### Adjusting strain along [100] under uniaxial stress to reach a target density for Ni8W (I4/mmm)

I want the strain along [100] under uniaxial stress that brings the density of Ni8W (I4/mmm) to 10.980 g/cm³, within 0.010 g/cm³, and I find it through r2SCAN calculations in the unnamed plane-wave code. The available settings are -2.4, -1.2, 0, +1.2 and +2.4 %. I cannot run the calculation at any other value.

The first run, at 0 %, gives 11.030 g/cm³.

The value so far is too high. Since stretching a crystal usually lowers its density, I moved to +1.2 %, which gave 10.981 g/cm³. That is within the tolerance, so the search stops here.